### Step by step: reaching a chosen volume per atom in SiGe2 (P3m1) by changing the strain along [11-20] under uniaxial stress

We want to find the strain along [11-20] under uniaxial stress at which SiGe2 (P3m1) has a volume per atom of 21.855 Å³, allowing 0.030 Å³ either way. Each run is a calculation with Tersoff in LAMMPS. Runs are available at -2, -1, 0, +1 and +2 % and at no other settings.

To begin, we try −1 %. The result is 21.587 Å³. Our current value is too low. Because stretching a crystal usually gives it more volume, the next run uses 0 %, and the result is 21.711 Å³. Drawing a straight line through the last two results, we expect the target near +1.2 %. We run at +1 %, the closest setting we can use, and get 21.839 Å³. That is within the tolerance, and no further runs are needed.